I want to know at which strain along [0001] under uniaxial stress the maximum zone-centre phonon frequency without LO shift of LiCrO2 (R-3m) comes to 569.73 cm⁻¹, within 0.50 cm⁻¹. To find out, I run PBEsol calculations in VASP. The settings at which I am able to carry out runs are -1.6, -0.8, 0, +0.8 and +1.6 %.

The first run, at -0.8 %, gives 568.00 cm⁻¹. That is too low, and a single run does not tell me which way to go, so I make a second run at -1.6 %. It gives 570.06 cm⁻¹. That meets the tolerance, and the search is complete.